# Screening crystals of space group P1 for a chosen band gap

The task is to find which of 12 crystals of space group P1 has a band gap of 2.2 eV, within 0.1 eV. The band gap is calculated one candidate at a time with PBEsol in VASP. From earlier calculations, the formation energy of each candidate is already known:

```
candidate       formation energy (eV/atom)
TiSi2GeN4O2                         -1.498
ZrHf2TiO8                           -3.507
HfMn3Fe3Si4Ge2                      -0.515
Si22GeSn                             0.026
La2YScBe4O10                        -3.179
ZnHg2SeS2                           -0.362
HfTiV2O8                            -2.875
Ga2HgS4                             -0.540
ZnHg2PbTe4                          -0.184
AlAgSiTe3Se                         -0.258
Ti3GeN4O2                           -1.565
CrWMo2O12                           -1.940
```

The choice is guided by earlier results for crystals of space group P1: in those, a higher formation energy mostly came with a smaller band gap.

The search begins with Ga2HgS4. Its band gap is 1.1 eV. The value is too low. Going to a lower formation energy leads to Ti3GeN4O2 at -1.565 eV/atom, which gives 2.2 eV. That is close enough to 2.2 eV, so the search stops with this crystal.